Target: a mean nearest-neighbour distance of 2.4929 Å for K4Br2O (I4/mmm), within 0.0070 Å. The setting varied is share of K replaced by Na, and each run is carried out with PBEsol in VASP. The permitted settings are fixed at 0, 25, 50, 75 and 100 %, and no other values can be requested.

A first calculation at 75 % returns 2.4718 Å. This is too low, and one run does not show which way to go, so a second run is made at 50 %. It gives 2.4902 Å. As this falls within the tolerance, the search is complete after two runs.